Target: an energy above the undeformed crystal of 10 meV/atom for Cu2ZnSnS4 (I-4), within 2 meV/atom. Setting: isotropic strain. Method: LDA in the unnamed plane-wave code. Calculations are available only at -3, -2.25, -1.5 and -0.75 %.

Run one uses -3 % and gives 47 meV/atom.

The value so far is too high. Since the energy rises as the crystal is deformed further, the next run uses -1.5 %. It gives 11 meV/atom.

The target is reached within the tolerance. In total, two runs were made.